Our question: among 10 crystals with the rutile structure that contain fluorine, which one has a density of 4.9 g/cm³, to within 0.1 g/cm³? Each candidate is calculated separately with r2SCAN in VASP.

The table below gives the mean atomic mass of each candidate, which we know beforehand.

```
candidate,mean atomic mass (u)
MgF2,20.8
PdF2,48.1
NiF2,32.2
CoF2,32.3
CaF2,26.0
MnF2,31.0
ZnF2,34.5
PtF2,77.7
FeF2,31.3
CdF2,50.1
```

A useful pattern from earlier results: among crystals with the rutile structure that contain fluorine, a higher mean atomic mass mostly comes with a higher density. We will use this as a guide.

First up is CoF2, for which we obtain 4.7 g/cm³. Since the value falls short, we look for a higher mean atomic mass. ZnF2 has 34.5 u, and its result is 4.9 g/cm³. This lies within the tolerance, so the search ends with this crystal.